The question here is which of 11 films with (10-10) faces has a surface energy of 0.418 J/m², within 0.050 J/m². The surface energy is calculated with PET-OMat-S+D3(BJ) in UPET 0.3.1, one candidate at a time. For reference, these are the mean nearest-neighbour distances of the candidates, known from earlier calculations:

| candidate | crystal structure | film | mean nearest-neighbour distance (Å) |
|---|---|---|---|
| InCuO2(10-10) | R-3m | 3.8 Å | 1.877 |
| Zn2SeS(10-10) | P6_3mc | 6.8 Å | 2.303 |
| CdSe(10-10) | wurtzite | 11.2 Å | 2.613 |
| Sr3P2(10-10) | P-3m1 | 4.4 Å | 2.935 |
| ZnTe(10-10) | P6_3mc | 11.1 Å | 2.586 |
| BaNaBi(10-10) | P-62m | 14.8 Å | 3.353 |
| Mg2Zn3SnSe3S3(10-10) | P31m | 12.1 Å | 2.417 |
| ScAlN2(10-10) | R-3m | 3.5 Å | 1.952 |
| AlAs(10-10) | wurtzite | 10.4 Å | 2.424 |
| HfSiC2(10-10) | P6_3mc | 8.8 Å | 1.935 |
| BaLiBi(10-10) | P-62m | 21.8 Å | 3.243 |

Among films with (10-10) faces, a larger mean nearest-neighbour distance has mostly gone with a lower surface energy in earlier results. That helped decide which candidate to try.

1. First came InCuO2(10-10). Its surface energy came out at 1.413 J/m².
2. Too high, so the search moved to a larger mean nearest-neighbour distance. The next candidate, CdSe(10-10) with 2.613 Å, gave 0.407 J/m².

Since that is close enough to 0.418 J/m², this crystal is the one the search was meant to find, and the search ends after two runs.